To find out which pressure gives AlB2As3 (P-6m2) a mean nearest-neighbour distance of 2.0923 Å, within 0.0006 Å, we carry out a series of PBE+D3(BJ) calculations in VASP 6.6.1. Calculations are available only at the following settings: 0, 0.5, 1 and 2 GPa.

The first run, at 0 GPa, gives 2.0953 Å. The value so far is too high. Since pressure usually brings the atoms closer together, the next setting to try is 0.5 GPa, which gives 2.0924 Å. This is within the tolerance, so the search ends here after two runs.